### Finding the biaxial strain in the (0001) plane that gives Ge3N4 (P6_3/m) the wanted minimum direct gap

The goal is a minimum direct gap of 2.420 eV for Ge3N4 (P6_3/m), with a tolerance of 0.040 eV, and the setting we vary is the biaxial strain in the (0001) plane. Each run is an r2SCAN+D3(BJ) calculation in VASP. The structures weren't relaxed again. They had been relaxed with PBE before. We can only run the calculation at a fixed set of settings, namely -1, 0, +1 and +2 %.

Our first setting is 0 %, and it gives 2.230 eV.

We're below the target, and from one run we can't see which way to go. The next run, at −1 %, gives 2.437 eV.

That meets the target of 2.420 eV within the tolerance. The search took two runs in total.

Interpolating between the runs, we'd hit exactly 2.420 eV at about −0.92 %.